Calculations with PBEsol in Quantum ESPRESSO were used to find the biaxial strain in the (010) plane that brings the band gap of Si3Ge3N8 (Pm) to 3.39 eV within 0.02 eV. Within this data set, the setting takes the values -0.8, 0, +0.8 and +1.6 % only.

The search starts at 0 %, with a result of 3.30 eV. Too low. With only one run, the direction is unknown, so +1.6 % was tried next. The result is 2.98 eV. A straight line through the last two runs reaches the target at about -0.45 %. The nearest available setting is -0.8 %, which gives 3.40 eV. This meets the target within the tolerance, so the search terminates.